### Searching crystals that contain germanium for a chosen minimum direct gap

The search covers 11 crystals that contain germanium, looking for one with a minimum direct gap of 0.69 eV, within 0.09 eV. Each candidate is calculated separately with vdW-DF-cx in SIESTA. Earlier calculations supply one number per candidate, the mean nearest-neighbour distance:

```
candidate              mean nearest-neighbour distance (Å)
MgGa2GeN4 (I-4)                                       1.94
Si2GeSn (P-4m2)                                       2.50
GeO2 (rutile)                                         1.91
GeBi2Sb2I2 (R-3m)                                     3.11
GeTe (R3m)                                            2.87
Sc2GeSnO7 (Cm)                                        1.91
SiGeO4 (Cmmm)                                         1.82
NbRhGe (half-Heusler)                                 2.57
GeBi2As2I2 (R-3m)                                     3.00
Sc4GeTe7 (P-3m1)                                      2.88
Ge2SnTe3 (Immm)                                       3.01
```

Earlier results for crystals that contain germanium show that those with a larger mean nearest-neighbour distance mostly have a smaller minimum direct gap. This guides the choice of the next candidate.

First up is GeBi2Sb2I2, which gives 0.20 eV. The result lies below the target. We move to a crystal with a smaller mean nearest-neighbour distance, GeTe (2.87 Å), and get 0.69 eV. That matches the target of 0.69 eV within the tolerance, so the search ends with this crystal.